**Which of the crystals that contain tellurium has the wanted minimum direct gap**

Question: which of 12 crystals that contain tellurium has a minimum direct gap of 4.2 eV, within 0.2 eV? The minimum direct gap is calculated with GLLB-SC in GPAW, one candidate at a time. Relaxation of the structures was done earlier with r2SCAN, not with the method used here.

The table gives the known mean atomic mass for every candidate.

```json
[
  {"candidate": "Pb3Te2Se (P-3m1)", "mean atomic mass (u)": 159.3},
  {"candidate": "Mg2TeSe (P3m1)", "mean atomic mass (u)": 63.8},
  {"candidate": "SrCa2Te3 (P-3m1)", "mean atomic mass (u)": 91.8},
  {"candidate": "Hg2PbTe2Se (Imm2)", "mean atomic mass (u)": 157.1},
  {"candidate": "ZnCd2HgTe4 (Pm)", "mean atomic mass (u)": 125.1},
  {"candidate": "ZnTe (P3m1)", "mean atomic mass (u)": 96.5},
  {"candidate": "Mg4TeSe3 (P-43m)", "mean atomic mass (u)": 57.7},
  {"candidate": "MgZnCd4Te6 (Cm)", "mean atomic mass (u)": 108.7},
  {"candidate": "CdHg5Te6 (P1)", "mean atomic mass (u)": 156.7},
  {"candidate": "BaTeF6 (Fdd2)", "mean atomic mass (u)": 47.4},
  {"candidate": "BeTeO4 (I-4)", "mean atomic mass (u)": 33.4},
  {"candidate": "Zn3Cd3TeS5 (P3m1)", "mean atomic mass (u)": 68.4}
]
```

For crystals that contain tellurium, earlier results suggest that the minimum direct gap is mostly smaller where the mean atomic mass is higher, so the choice follows the mean atomic mass. The search starts with Mg2TeSe, which gives 3.7 eV. Since the result falls short of the target, the next candidate is chosen with a lower mean atomic mass. This is Mg4TeSe3, with a mean atomic mass of 57.7 u, and its calculation yields 4.3 eV. With this result the search has found its crystal, after two runs.